At what biaxial strain in the (0001) plane does the strain normal to the plane of SnPbSeS (R3m) reach -1.721 %, within 0.200 %? Calculations with LDA in SIESTA answer the question. The calculations could be run only at -1.6, -0.8, +0.8 and +1.6 %.

A first run at -1.6 % returns 1.741 %. A known effect guides the next step: a crystal that is stretched in a plane usually gets thinner across it. The value so far is too high. So the search moves to -0.8 %. That run gives 0.862 %. By a linear estimate, the target lies near +1.55 %. The next run uses the closest setting, +1.6 %. It returns -1.769 %. That is within the tolerance, so the search ends here.

The table below lists every run described above, in the order in which it was made.

| strain (%) | normal strain (%) |
|---|---|
| -1.6 | 1.741 |
| -0.8 | 0.862 |
| 1.6 | -1.769 |